The volume per atom of PdBiSe (P2_13) depends on the share of Se replaced by Te. Which share of Se replaced by Te gives 25.283 Å³, within 0.100 Å³? optB88-vdW calculations in SIESTA 5.4.2 are used to find out. Runs are available only at 0, 25, 50, 75 and 100 %.

At 25 %, the first run gives 24.697 Å³. This is below the target. To find the direction, a second run is made at 75 %. It gives 25.962 Å³. A linear estimate from the last two runs puts the target at about 48 %. The next run is at 50 %, the nearest setting. Result: 25.340 Å³. This is within the tolerance. The search ends.